**Searching among crystals of three elements for a set value of band gap**

This search covers 12 crystals of three elements. The target is a band gap of 0.916 eV, within 0.200 eV. HSE06 calculations in VASP are run for one candidate at a time.

The table below gives the mean nearest-neighbour distance of each candidate, taken from earlier calculations.

| candidate | mean nearest-neighbour distance (Å) |
|---|---|
| GaAgSe2 (P-4m2) | 2.49 |
| BaSnO3 (cubic perovskite) | 2.23 |
| Si2Bi2O7 (Fd-3m) | 1.93 |
| AlGa2N3 (P3m1) | 1.92 |
| Ga4BiAs3 (P-43m) | 2.51 |
| ZnSiO3 (Amm2) | 1.70 |
| Ge3PbTe4 (R3m) | 2.85 |
| TaAgO3 (R-3c) | 2.08 |
| CaSnO3 (R-3) | 2.10 |
| InAlN2 (Pna2_1) | 1.95 |
| ZrHf3O8 (I-42m) | 2.05 |
| CdHg5Se6 (P31m) | 2.66 |

Among crystals of three elements, a larger mean nearest-neighbour distance mostly goes with a smaller band gap. The search uses this rule to choose the next candidate. The calculation for ZrHf3O8 comes first. It yields 6.147 eV. This is too high. A crystal with a larger mean nearest-neighbour distance is next: Ge3PbTe4, with 2.85 Å. It gives 0.867 eV. The tolerance is met by this crystal. The search took two runs in total.